We seek the biaxial strain in the (100) plane for which the in-plane stress of Hf2TiNbC4 (C2/m) equals 4.40 GPa within 0.80 GPa. The calculations are done with PET-OMat-S using UPET. Only the settings -1.6, -0.8, +0.8 and +1.6 % were available for the runs.

At -1.6 %, the calculation yields -8.45 GPa.
The result so far is too low. It is known that more stretching needs more tensile stress. The next run therefore uses -0.8 %. It gives -4.09 GPa.
Fitting a straight line to the last two runs points to about +0.76 %. We take +0.8 % as the nearest option. The result is 3.91 GPa.
The result falls within the tolerance. In total, the search took three runs.